We search among 14 crystals that contain selenium for one whose formation energy equals -0.5290 eV/atom to within 0.0300 eV/atom. Each candidate is calculated in turn, using PBE+rVV10L in VASP.

The following table gives the known mean atomic mass of each candidate.

| candidate | mean atomic mass (u) |
|---|---|
| Sn2SeS (P2_1/m) | 87 |
| Bi2SbSe3 (P3m1) | 129 |
| Sc2Ge2Se5 (P-3m1) | 70 |
| Pb2TeSe (P3m1) | 155 |
| Pb6Te3SeS2 (P31m) | 147 |
| GeBi2Te2Se2 (R3m) | 129 |
| SbSe (NiAs type) | 100 |
| Hg2TeSe (P3m1) | 152 |
| Zn6Te3SeS2 (P31m) | 77 |
| GeSb2Te2Se2 (R3m) | 104 |
| W2SeS3 (P3m1) | 90 |
| MoSeS (P-3m1) | 69 |
| Mo2Te3Se (P3m1) | 109 |
| ReSeS (P-3m1) | 99 |

Earlier results for crystals that contain selenium show that those with a higher mean atomic mass mostly have a higher formation energy as well. This trend guides the choice of which candidate to try next.

We start with MoSeS, for which the calculation gives -0.8133 eV/atom. Because the last value is too low, the next candidate should have a higher mean atomic mass. ReSeS, at 99 u, is chosen and yields -0.2254 eV/atom. A linear estimate from the last two results places the target at a mean atomic mass of roughly 84 u. Among those left, Sn2SeS, with 87 u, is nearest, and its result is -0.5098 eV/atom. This is within the tolerance around the target of -0.5290 eV/atom, so the crystal sought has been found.